Our goal is a volume per atom of 20.9 Å³ for Zr (hcp), within 0.1 Å³, and the setting we can change is the pressure. We find it by running PBEsol calculations in VASP. We cannot choose any setting we like here. The only ones we can run are 0, 2, 4 and 8 GPa.

Our first calculation is at 0 GPa, and the result is 22.5 Å³. The value so far is too high. We know that pressure lowers the volume per atom, so the next setting should lie on the side this points to. We try 2 GPa, which gives 22.0 Å³. If we draw a straight line through the last two results, it meets the target at roughly 6.4 GPa. We take the closest available setting, 8 GPa, and get 20.9 Å³. Because this is within the tolerance, the search is finished after three runs.